Among 10 crystals that contain zirconium, a crystal is sought whose minimum direct gap is 0.9 eV ± 0.1 eV. Candidates are calculated one by one with vdW-DF-cx in SIESTA. For each candidate, the formation energy is available from earlier calculations. The values are these:

| candidate | structure | formation energy (eV/atom) |
|---|---|---|
| ZrHfO4 | P2_1/c | -3.6608 |
| ZrTiPb2O6 | Pmm2 | -2.6376 |
| ZrTiPb2O6 | R3m | -2.6444 |
| ZrSiC2 | P6_3mc | -0.0219 |
| ZrHfPb2O6 | I4mm | -2.8023 |
| ZrPtSi | half-Heusler | -1.0257 |
| ZrGeO4 | P-4m2 | -2.4914 |
| ZrTiPb2O6 | I4mm | -2.7151 |
| ZrHfO4 | R-3m | -3.6895 |
| ZrHfO4 | P-4m2 | -3.7128 |

In earlier results for crystals that contain zirconium, the minimum direct gap mostly falls as the formation energy rises: a higher formation energy goes with a smaller minimum direct gap. The candidates are chosen accordingly.

ZrTiPb2O6 (I4mm) is calculated first. Its minimum direct gap is 2.6 eV.

The result exceeds the target. The next candidate has a higher formation energy: ZrPtSi (-1.0257 eV/atom), giving 1.8 eV.

Too high. Next: ZrSiC2, with a higher formation energy (-0.0219 eV/atom). Result: 0.9 eV.

The tolerance is met, and this crystal is the one looked for. The search took three runs.